# Matching a target Young's modulus within crystals of space group R32 that contain nitrogen

Which of these 10 crystals of space group R32 that contain nitrogen has a Young's modulus of 578 GPa, within 20 GPa? I answered this with PBEsol calculations in VASP 6.6.1, one candidate after another. Earlier calculations give the following formation energy for the candidates:

| candidate | formation energy (eV/atom) |
|---|---|
| TaW2N3 | -0.656 |
| TaV2N3 | -1.362 |
| Ta2NbN3 | -1.368 |
| W3PN2 | -0.097 |
| W3P2N | -0.193 |
| Sc5AlN6 | -1.817 |
| Ta3C2N | -0.641 |
| Ta2MoN3 | -1.089 |
| TaMo2N3 | -0.814 |
| TaNb2N3 | -1.374 |

The choice is guided by earlier results for crystals of space group R32 that contain nitrogen, where a higher formation energy has mostly come with a lower Young's modulus. For Ta3C2N, the first candidate, I get 486 GPa. The value falls short, so the next candidate is TaMo2N3, with the lower formation energy of -0.814 eV/atom. I get 519 GPa. Going by a straight line through the last two results, the target lies near a formation energy of -1.123 eV/atom. The closest remaining candidate is Ta2MoN3, at -1.089 eV/atom, which gives 543 GPa. Drawing a straight line through the two most recent results, the target corresponds to a formation energy of roughly -1.490 eV/atom. Of the candidates left, TaNb2N3 (-1.374 eV/atom) is nearest, and its result is 580 GPa. This is the crystal I was looking for.